The task is to find a crystal among 10 crystals that contain tantalum whose elastic constant C33 is 198.59 GPa. A deviation of 10.00 GPa is allowed. We calculate one candidate after another with PBE in Quantum ESPRESSO.

We start from known values. The table shows the formation energy of each candidate, taken from earlier calculations.

```
candidate   structure  formation energy (eV/atom)
LuTaO4          I-4m2                      -3.258
ScTaO4          I-4m2                      -3.186
Li2TaNbO6         R-3                      -2.629
TiTaAl5Co      P4/mmm                      -0.233
TaSi2          P6_422                      -0.475
LiTaO3            R3c                      -2.713
TaNbAl2Fe4       R-3m                      -0.396
Na2TaNbO6      P4/mmm                      -2.548
TaRuC2         P4/mmm                       0.130
NaLiTa2O4       P-3m1                      -2.269
```

For crystals that contain tantalum, earlier results link two properties. A higher formation energy mostly comes with a higher elastic constant C33. We pick candidates with this in mind.

First comes NaLiTa2O4. The calculated elastic constant C33 is 249.87 GPa. We are above the target. Next is LiTaO3, with a lower formation energy of -2.713 eV/atom. Its result is 261.14 GPa. The value for LiTaO3 is further from the target than before. The formation energy alone does not decide the outcome. We keep searching. We are above the target. Next is LuTaO4, with a lower formation energy of -3.258 eV/atom. Its result is 194.28 GPa. The result is close enough to the target. This crystal is the answer.